Runs with PBE in VASP 6.6.1 are used to find the biaxial strain in the (001) plane at which the density of Ti2N (I4_1/amd) equals 4.72 g/cm³ within 0.01 g/cm³. Calculations are available only at the following settings: -0.75, 0, +0.75 and +1.5 %.

Starting at 0 %, the run gives 4.77 g/cm³.

The value so far is too high. Since stretching a crystal usually lowers its density, the next run moves to +1.5 %, which gives 4.68 g/cm³.

Drawing a straight line through the last two results puts the target near +0.83 %. At the nearest setting, +0.75 %, the result is 4.72 g/cm³.

This lies within the tolerance of the target, so the search ends after three runs.

For reference, the runs are repeated below in the sequence in which they were performed.

| strain (%) | density (g/cm³) |
|---|---|
| 0 | 4.77 |
| 1.5 | 4.68 |
| 0.75 | 4.72 |